## Crystals that contain aluminium: screening for a given minimum direct gap

Among 13 crystals that contain aluminium, I wanted one with a minimum direct gap of 2.8 eV, to within 0.1 eV. The minimum direct gap was calculated with WC in Elk for one candidate at a time. Before these calculations, the structures had been relaxed with r2SCAN. This table gives the mean atomic mass of each candidate, known before the search.

<table>
<tr><th>candidate</th><th>mean atomic mass (u)</th></tr>
<tr><td>TiAl2Ru (F-43m)</td><td>51</td></tr>
<tr><td>InAlN2 (P-4m2)</td><td>42</td></tr>
<tr><td>AlGaTe2 (I4/mcm)</td><td>88</td></tr>
<tr><td>GaAlAs2 (R3m)</td><td>62</td></tr>
<tr><td>AlB3As4 (Amm2)</td><td>45</td></tr>
<tr><td>GaAlSb2 (R3m)</td><td>85</td></tr>
<tr><td>Al2Ga3As5 (I-4m2)</td><td>64</td></tr>
<tr><td>AlInAs2 (P3m1)</td><td>73</td></tr>
<tr><td>Al3Sb2As (P3m1)</td><td>67</td></tr>
<tr><td>Al2InAsP2 (Imm2)</td><td>51</td></tr>
<tr><td>Al2AgAsSe2 (I-4m2)</td><td>66</td></tr>
<tr><td>Al3AgAs2Se2 (P-4m2)</td><td>62</td></tr>
<tr><td>AlInO3 (R-3)</td><td>38</td></tr>
</table>

Earlier results for crystals that contain aluminium show that those with a higher mean atomic mass mostly have a smaller minimum direct gap. I used this to guide the choice.

For Al2AgAsSe2, the first one I calculated, the minimum direct gap is 0.8 eV. Below the target, so I went to a lower mean atomic mass. AlInO3 (38 u) gives 2.8 eV. This is the crystal I was looking for, so the search ends here.